Suppose we need the density of AuPdSn8 (C222) to be 8.713 g/cm³, to within 0.010 g/cm³. At which biaxial strain in the (001) plane does that happen? Calculations with PBEsol in the unnamed code can tell us. Before you choose, check which settings are available. The calculations exist only for -1, 0, +1 and +2 %.

The first calculation, at 0 %, gives 8.608 g/cm³.
So far the value is too low. Since stretching a crystal usually lowers its density, the next setting should lie on the side this points to, so we try −1 %. It gives 8.720 g/cm³.
That is within the tolerance of the target, so the search is finished.
By interpolating between the runs, we estimate that exactly 8.713 g/cm³ is reached at about −0.94 %.